### Crystals of three elements: screening by effective hole mass

The aim is to find which of 13 crystals of three elements has an effective hole mass of 4.52 mₑ, within 0.07 mₑ. The effective hole mass is calculated for one candidate at a time with WC in SIESTA.

The band gap of each candidate, known from earlier calculations, is listed in the following table.

| candidate | band gap (eV) |
|---|---|
| Zn2Cd3Te5 (R3m) | 0.75 |
| Ag3PO3 (R3c) | 1.31 |
| ScTaO4 (Cmmm) | 2.46 |
| LiNbO3 (R3c) | 3.30 |
| LiNbO3 (R-3c) | 2.41 |
| CuAuI2 (P3m1) | 0.51 |
| Si3GeO8 (Immm) | 3.38 |
| LuYO3 (I4/mcm) | 1.93 |
| CaPbF4 (R-3m) | 4.59 |
| TlGeI3 (Cmcm) | 1.54 |
| Sr3PbO4 (Pm-3m) | 1.60 |
| ZnGeO2 (Pmc2_1) | 1.95 |
| In5AsP4 (I-4m2) | 0.41 |

Earlier results for crystals of three elements show that a larger band gap mostly goes with a larger effective hole mass. This tendency guided the choice of candidates. The first calculation, for ZnGeO2, yields an effective hole mass of 0.95 mₑ. To raise the result, a candidate with a larger band gap is selected: CaPbF4 (4.59 eV), giving 4.52 mₑ. This crystal is therefore the one sought.